The question is which of 13 crystals that contain arsenic has a maximum zone-centre phonon frequency without LO shift within 10 cm⁻¹ of 457 cm⁻¹. r2SCAN calculations in VASP are done for one candidate at a time.

For all candidates the mean atomic mass is known in advance. The values are:

```
candidate          mean atomic mass (u)
NbCd2SbAs4 (Pmm2)                  92.4
Al2GaSbAs2 (P3m1)                  65.9
KAs4BrO6 (P6/mmm)                  42.9
Al3As2P (Imm2)                     43.6
MoSiAs (P4/nmm)                    66.3
In6As5P (P3m1)                     91.2
CaAuAs (P6_3/mmc)                 104.0
Mg3BiAs2P (P-6m2)                  66.1
Al2SbAs (Pmn2_1)                   62.7
GaB2SbAs2 (P3m1)                   60.5
GaAlAs2 (P-4m2)                    61.6
Ga3As2N (I-4m2)                    62.2
Al2Ga2SbAs3 (Pm)                   67.5
```

The choice was guided by earlier results for crystals that contain arsenic, in which a higher mean atomic mass mostly comes with a lower maximum zone-centre phonon frequency without LO shift.

Mg3BiAs2P is calculated first. Its maximum zone-centre phonon frequency without LO shift is 427 cm⁻¹. The result is too low, so a crystal with a lower mean atomic mass is chosen next: Al2SbAs, with 62.7 u. It gives 368 cm⁻¹. For Al2SbAs, the result moved away from the target despite the rule of thumb. This indicates that mean atomic mass alone is not decisive. Since the value is too low, the next candidate should have a lower mean atomic mass. GaB2SbAs2 (60.5 u) is chosen and gives 635 cm⁻¹. Because the result is too high, Ga3As2N is calculated next, as its mean atomic mass of 62.2 u is higher. It gives 452 cm⁻¹. This crystal is therefore the one that was looked for.